### Search for a target electron affinity in a set of films with (10-10) faces

This brief records a search among 14 films with (10-10) faces for an electron affinity of 3.947 eV (tolerance 0.040 eV). Each candidate is calculated in turn with Quantum ESPRESSO at the LDA level. Values of the band gap, known from earlier calculations, are listed for all candidates below.

```
candidate         crystal structure                     film  band gap (eV)
GaP(10-10)                 wurtzite                    6.6 Å          1.328
ZnS(10-10)                   P6_3mc                    4.3 Å          0.700
AlP(10-10)                 wurtzite                   10.0 Å          1.701
MgSn2Br6(10-10)               P-31m                    6.1 Å          2.240
NbSiC2(10-10)                P6_3mc                    5.5 Å          0.000
Al4As3P(10-10)                    –   14 Å, P at the surface          1.482
GaCuO2(10-10)              P6_3/mmc                   10.2 Å          0.855
AlAs(10-10)                       –  14 Å, As at the surface          1.378
RbFeMo2O8(10-10)              P-3m1                    9.7 Å          0.505
Ga3SbAs2(10-10)                   –  10 Å, Sb at the surface          0.156
InN(10-10)                 wurtzite                    6.1 Å          0.621
AlInS3(10-10)              P6_3/mmc                   10.2 Å          0.927
InSb(10-10)                wurtzite                    3.9 Å          1.097
ScAlN2(10-10)                  R-3m                    3.5 Å          1.634
```

In earlier results for films with (10-10) faces, the band gap and the electron affinity mostly move in opposite directions, so that a larger band gap tends to accompany a smaller electron affinity. This informs the choice of candidate. AlAs(10-10) is calculated first. Its electron affinity is 4.124 eV. The value lies above the target. Moving to a larger band gap, the next choice is Al4As3P(10-10) (band gap: 1.482 eV), with the result 4.144 eV. Against expectation, Al4As3P(10-10) gives a value further from the target. Band gap evidently does not decide the outcome alone, and the search proceeds. Being too high, the last result points to a larger band gap. AlP(10-10), with 1.701 eV, is calculated next and gives 4.143 eV. The result is too high, so a crystal with a larger band gap is taken next: MgSn2Br6(10-10), with a band gap of 2.240 eV. It gives 3.958 eV. This is the crystal that was sought, and the search ends here.